Target: a maximum atomic spin moment of 2.603 μB ± 0.010 μB for CuCrO2 (C2/m), by adjusting the pressure. Calculations: PBEsol, VASP. The calculations can be run at 0, 5, 10 and 20 GPa and at no other settings.

At 0 GPa, the calculation gives 2.661 μB.
10 GPa is tried next and gives 2.531 μB. It was the only direction left, because the first run used an extreme setting and its value was too high.
A straight line through the two latest runs hits the target near 4.5 GPa, so the next run is at 5 GPa. It gives 2.599 μB.
With this result inside the tolerance, the search is complete.

The table below lists all runs described above, in the order in which they were made.

\begin{tabular}{lr}
\hline
pressure (GPa) & max. spin moment of an atom (μB) \\
\hline
0 & 2.661 \\
10 & 2.531 \\
5 & 2.599 \\
\hline
\end{tabular}